At which pressure does the mean nearest-neighbour distance of CaMg2Sb2 (P-3m1) come to 2.8686 Å, within 0.0030 Å? This is answered by PBEsol calculations carried out in VASP. Only 0, 1, 2 and 3 GPa are supported as settings for new runs.

The first run, at 0 GPa, gives 2.9201 Å. It is known that pressure usually brings the atoms closer together. With the current value too high, 1 GPa was therefore chosen next, and 2.9009 Å was obtained. A linear estimate from the last two runs puts the target near 2.7 GPa. At 3 GPa, the closest setting available, 2.8674 Å is obtained. Since the target is reached within the tolerance, the search is complete.